The task was to find the biaxial strain in the (11-20) plane at which the volume per atom of CdO (wurtzite) reached 16.388 Å³, within 0.010 Å³. This was answered with calculations using PBEsol in VASP 6.6.1. Calculations were possible only at 0, +1, +2 and +3 %, so the search was restricted to these settings.

Starting at 0 %, the calculation returned 16.292 Å³. Because stretching a crystal usually gives it more volume, a value that was too low pointed towards +1 %. The run at +1 % gave 16.383 Å³. With 16.383 Å³ at +1 %, the target of 16.388 Å³ was met, after two runs.